It was to be determined which of 10 crystals of space group Pnma that contain oxygen has a band gap of 2.945 eV within 0.200 eV. Candidates were calculated one after the other using SIESTA at the LDA level. The table below gives the formation energy of each candidate, as obtained in earlier calculations.

| candidate | formation energy (eV/atom) |
|---|---|
| MgGeO3 | -2.388 |
| SrZrO3 | -3.821 |
| LiFeNO4 | -1.230 |
| CdTiO3 | -2.708 |
| MgSiO3 | -3.136 |
| LiFeAsO4 | -1.646 |
| KTaO3 | -2.877 |
| K2SnO3 | -1.920 |
| LiFePO4 | -2.266 |
| Li3PO4 | -2.683 |

The selection is guided by earlier results for crystals of space group Pnma that contain oxygen, in which a higher formation energy mostly went with a smaller band gap.

The calculations began with Li3PO4, whose band gap came out as 5.997 eV. A result above the target was obtained, so LiFeAsO4 was selected, having a higher formation energy of -1.646 eV/atom. The calculation gave 0.000 eV. A linear estimate from the last two results placed the target at a formation energy of about -2.155 eV/atom. The nearest candidate left was LiFePO4 (-2.266 eV/atom), which gave 0.000 eV. The value falls short of the target. Accordingly, MgGeO3, whose formation energy is lower at -2.388 eV/atom, was calculated next and yielded 2.949 eV. The target of 2.945 eV is thus met within the tolerance, and the search is concluded after four runs.